**The band gap of Al2NCl (single layer) as a function of biaxial strain in its plane**

The question addressed is which biaxial strain in its plane brings the band gap of Al2NCl (single layer) to 2.632 eV, within 0.005 eV. Answers are obtained from PBE calculations carried out in GPAW with local orbitals. Within this study, a crystal can be evaluated at 0, +0.75, +1.5 and +3 % only.

The first run, at 0 %, gives 2.536 eV. The first run used the extreme setting, and the value it gave is too low. Only settings on one side of the range remain, so +1.5 % is tried next. It gives 2.588 eV. A linear estimate from the last two runs places the target near +2.77 %. The closest setting available is +3 %, which yields 2.629 eV. The result lies within the tolerance, so the search is concluded.